**Searching among crystals that contain cobalt for a chosen density of states near the Fermi level**

There are 12 crystals that contain cobalt to choose from, and the target is a density of states near the Fermi level of 1.08 states/eV per atom, within 0.02 states/eV per atom. Each candidate gets its own LDA calculation in CP2K. The structures themselves come from an earlier relaxation with PBEsol. The mean atomic mass of every candidate is already known and is listed below.

| candidate | structure | mean atomic mass (u) |
|---|---|---|
| CrGaCo2 | Heusler | 59.9 |
| MgCoO2 | P4/mmm | 28.8 |
| AlFeCoNi | P4mm | 50.1 |
| Co2CuAg3 | P2/m | 84.2 |
| Co3Si2 | P-6m2 | 46.6 |
| Fe2CoCuB4 | Imm2 | 34.7 |
| Co3Ag | Pmmm | 71.2 |
| TiIn2CoN4 | P-6m2 | 49.1 |
| CoH2O2 | Cm | 18.6 |
| CrCoAsP | P3m1 | 54.2 |
| Fe3Co2Ni | Cmmm | 57.3 |
| ZnCo | P6/mmm | 62.2 |

Previous results offer a hint for crystals that contain cobalt: where the mean atomic mass is higher, the density of states near the Fermi level is mostly higher too.

A calculation for Fe2CoCuB4 opens the search and yields 0.51 states/eV per atom. To bring the value up, a crystal with a higher mean atomic mass is chosen: Co3Ag, at 71.2 u. It gives 1.09 states/eV per atom. That meets the target: Co3Ag gives 1.09 states/eV per atom, after two runs in all.